I sought the pressure at which the band gap of SrO (CsCl type) reaches 4.274 eV within 0.007 eV, using TASK calculations in GPAW. Before these calculations, I had relaxed all structures with HSE06. Calculations can be carried out only at the following settings: 0, 5, 10, 15 and 20 GPa.

My first run used 0 GPa and gave a value of 4.319 eV. Starting from an extreme setting gave a value that was too high. With every remaining setting on one side, 5 GPa was tried next, and the result was 4.303 eV.

The last two runs, joined by a straight line, point to about 14.1 GPa. At 15 GPa, the closest available setting, I obtained 4.222 eV. A straight line through the last two runs reaches the target at about 8.6 GPa. The nearest available setting is 10 GPa, which gave 4.271 eV. With this value inside the tolerance, I stopped the search after four runs in total.